At which share of Nb replaced by Ti does the density of states near the Fermi level of Nb (bcc) reach 1.842 states/eV per atom, within 0.040 states/eV per atom? Calculations with PBE in Elk 10.4.9 are used to find out. Results can be obtained at 0, 25, 50, 75 and 100 %, but not at intermediate settings.

At 100 %, the starting point, the result is 2.281 states/eV per atom.

A value too high at the extreme setting leaves settings on one side only. Of these, 50 % comes next. Its result is 1.822 states/eV per atom.

The search ends here, after two runs. The result is within the tolerance.

Interpolation between the runs gives about 52.2 % for a value of exactly 1.842 states/eV per atom.